Which of 10 crystals that contain tin has a band gap of 1.447 eV, within 0.100 eV? The band gap is calculated with PBE in the unnamed plane-wave code, one candidate at a time.

Earlier calculations give the following values of volume per atom for the candidates:

<table>
<tr><th>candidate</th><th>structure</th><th>volume per atom (Å³)</th></tr>
<tr><td>K2La2ZrSn3O12</td><td>I4mm</td><td>14.0</td></tr>
<tr><td>SnPb2Te2Se</td><td>P-3m1</td><td>32.7</td></tr>
<tr><td>Sn4Te3Se</td><td>Pm-3m</td><td>31.7</td></tr>
<tr><td>SiGe3Sn3C</td><td>R3m</td><td>23.9</td></tr>
<tr><td>CuAuSn8</td><td>C222</td><td>25.5</td></tr>
<tr><td>MgSn2O3</td><td>P3m1</td><td>17.7</td></tr>
<tr><td>SrHf2SnO6</td><td>Pmm2</td><td>14.5</td></tr>
<tr><td>SiGe2SnO8</td><td>P2/m</td><td>10.0</td></tr>
<tr><td>Si14GeSn</td><td>P-42m</td><td>21.4</td></tr>
<tr><td>Sn2SeS</td><td>Imma</td><td>26.4</td></tr>
</table>

In earlier results for crystals that contain tin, the band gap is mostly smaller where the volume per atom is larger. Candidates are chosen accordingly. For Sn2SeS, the first candidate, the band gap is 0.000 eV. Too low, hence a smaller volume per atom. MgSn2O3, at 17.7 Å³, gives 0.289 eV. This is too low, so a crystal with a smaller volume per atom comes next: SiGe2SnO8, with 10.0 Å³. It gives 1.441 eV. The value falls inside the tolerance, so the search stops with this crystal.